Which of the 9 crystals of space group P3m1 reaches a maximum zone-centre phonon frequency without LO shift of 162.7 cm⁻¹, within 20.0 cm⁻¹? We answer this by calculating candidates one at a time with r2SCAN in the unnamed code. Below are the values of volume per atom for all candidates, as obtained in earlier calculations.

```
candidate   volume per atom (Å³)
AlGa2As2N                  18.37
Ga3BiP2                    23.80
AlGa2InSb4                 30.53
Al5GaAs3P3                 21.65
ZnCdTe2                    31.86
CdPbTeSe                   37.74
InCuAuSb                   20.70
Al2InN3                    12.06
HfZnN2                     12.05
```

We let earlier results guide the search. For crystals of space group P3m1, those with a larger volume per atom have mostly shown a lower maximum zone-centre phonon frequency without LO shift.

A first run for Al2InN3 yields 801.1 cm⁻¹.

Too high. We therefore moved to a larger volume per atom and took ZnCdTe2, with 31.86 Å³. It yields 189.5 cm⁻¹.

That is too high, so the next candidate should have a larger volume per atom. We chose CdPbTeSe, whose volume per atom is 37.74 Å³, and it gives 166.9 cm⁻¹.

This is within the tolerance, so this crystal is the one sought.